Substitution energy among point defects in crystals that contain aluminium

Among 9 point defects in crystals that contain aluminium, which one has a substitution energy of 6.461 eV, within 0.100 eV? Calculations with rev-vdW-DF2 in VASP 6.6.1 check one candidate at a time.

The table below gives the change in volume per atom for each candidate. The values come from earlier calculations.

```
candidate,crystal structure,defect,change in volume (%)
AlAgSb2Te5,P3m1,"Zn-doped, cell of 36 atoms",-0.075
AlBN2,Cm,"S-doped, cell of 36 atoms",5.237
AlSe,P-6m2,"S-doped, cell of 32 atoms",-0.804
AlB3N4,Pm,"Hg-doped, cell of 32 atoms",5.268
Mg2Al2Se5,P-3m1,"Zn-doped, cell of 36 atoms",-0.284
AlClO,Pmmn,"F-doped, cell of 24 atoms",3.046
Al4TeSe2S,P3m1,"Bi-doped, cell of 32 atoms",2.425
CrAlCl2O2,Pmm2,"Mn-doped, cell of 24 atoms",0.394
AlGe2SbTe5,P3m1,"P-doped, cell of 36 atoms",-2.561
```

The rule for point defects in crystals that contain aluminium is simple. A larger change in volume per atom mostly comes with a higher substitution energy. So change in volume per atom guides the search.

First candidate: S-doped AlBN2. Result: 3.136 eV. Too low. Next is Hg-doped AlB3N4, whose change in volume per atom is larger (5.268 %). The result is 6.486 eV. This crystal fits. The search stops here.